We look for the thickness of a film with (11-20) faces that brings the surface energy of HfMoN2 (P-6m2) to 2.38 J/m², within 0.01 J/m², using PBEsol calculations in Quantum ESPRESSO 7.5. Only the settings 4.4, 5.9, 7.3 and 8.8 Å are available for calculation.

Starting at 5.9 Å, we get 2.46 J/m². Too high. To find the direction, we add a run at 4.4 Å and obtain 2.58 J/m².

Wrong direction. We switch to the other side with 7.3 Å and obtain 2.43 J/m². Still short of the target, we push on to 8.8 Å, which returns 2.38 J/m². That is within the tolerance, so the search stops here.